Among 8 crystals of space group I-42m, which one has a minimum optical phonon frequency close to 97.72 cm⁻¹? We accept anything within 3.00 cm⁻¹. Each run is a PBE calculation in GPAW. Here is the volume per atom of each candidate. We know these from earlier calculations.

```
candidate   volume per atom (Å³)
Li3PS4                      20.0
KNa2PS4                     25.7
GaCd2CuS4                   22.5
Ca2GaCuSe4                  28.8
Li3PSe4                     23.6
KAg2PS4                     23.5
NiSi3P4                     17.8
KTaAg2S4                    26.2
```

Earlier results give us a hint for crystals of space group I-42m. Those with a larger volume per atom mostly have a lower minimum optical phonon frequency. We let this guide the choice.

The first candidate is KNa2PS4. Its minimum optical phonon frequency comes out at 67.15 cm⁻¹.

That is too low. So we want a crystal whose volume per atom is smaller. We take GaCd2CuS4, with a volume per atom of 22.5 Å³. It gives 62.82 cm⁻¹.

The rule of thumb fails for GaCd2CuS4. Its result is further from the target. The volume per atom is only part of the picture. We fell short. So we pick Li3PS4, which has a smaller volume per atom of 20.0 Å³. The result is 98.61 cm⁻¹.

That is close enough to the target. This crystal is the one, and it took three runs to find.